### Which value of the pressure brings Nb2SnO6 (P-3m1) to the wanted volume per atom

My goal was a volume per atom of 11.138 Å³ for Nb2SnO6 (P-3m1), within 0.020 Å³, by adjusting the pressure. I did the calculations in Quantum ESPRESSO at the PBEsol level. The settings available to me are 0, 2, 4 and 6 GPa, and nothing in between.

I started at 0 GPa and got 11.267 Å³. The last result was too high, and since pressure lowers the volume per atom, 2 GPa was the sensible next setting. That run gave 11.127 Å³. That falls within the tolerance, so I did not need further runs. It took two runs in all. From an interpolation between the runs, I'd put the point of exactly 11.138 Å³ at roughly 1.84 GPa.